## Adjusting pressure to set the volume per atom of ZnSnP2 (chalcopyrite)

Target: volume per atom of ZnSnP2 (chalcopyrite) equal to 23.80 Å³, tolerance 0.08 Å³. Variable: pressure. Method: PBE. Program: the unnamed code. Runs are available only at the following settings: -2, -1, 0, 1.8, 4.2, 9, 18, 45 and 60 GPa.

The initial calculation at 0 GPa yields 23.24 Å³. Because pressure lowers the volume per atom, and the value obtained so far is too low, the search moves to -2 GPa. This run gives 24.03 Å³. The last two results, joined by a straight line, put the target near -1.4 GPa. The run is made at -1 GPa, the closest available setting, and gives 23.62 Å³. -2 GPa and -1 GPa are neighbouring settings, and the target of 23.80 Å³ lies between their results. Neither result is within the tolerance. The closer one is obtained with -1 GPa: 23.62 Å³. Linear interpolation between the two results reaches the target at about -1.4 GPa.